# Finding the volume per atom that gives V (fcc) the wanted pressure

Question: at which volume per atom does V (fcc) reach a pressure of 0.3 GPa, to within 2.0 GPa? The answer comes from revPBE calculations run in the unnamed code. We only have calculations at 12.465, 13.03, 13.597, 14.165, 14.73 and 15.864 Å³, so those are the settings to choose from.

The search begins at 14.73 Å³, with a result of −6.1 GPa. The value so far is too low. Since a smaller volume means a higher pressure, the next setting to try is 13.597 Å³, which gives 7.4 GPa. A linear estimate from the last two runs points to about 14.19 Å³. We use 14.165 Å³, the closest setting available, and get 0.0 GPa. That result is within the tolerance, which ends the search.